# Adjustment of the share of Si replaced by Ge for a chosen longitudinal speed of sound of Si (diamond)

I searched for the share of Si replaced by Ge at which the calculated longitudinal speed of sound of Si (diamond) equals 6.1 km/s within 0.2 km/s. All runs used r2SCAN in VASP 6.6.1. Only a fixed set of settings could be run, namely 0, 25, 62.5, 75 and 100 %.

At 25 %, the first calculation yielded 7.6 km/s. The value was too high. Since one run alone does not indicate the direction, a second run followed at 0 %, giving 9.1 km/s. The last two runs, joined by a straight line, point to about 50 %. I therefore calculated at 62.5 % and obtained 6.2 km/s. The result meets the target of 6.1 km/s within the tolerance, which ended the search after three runs.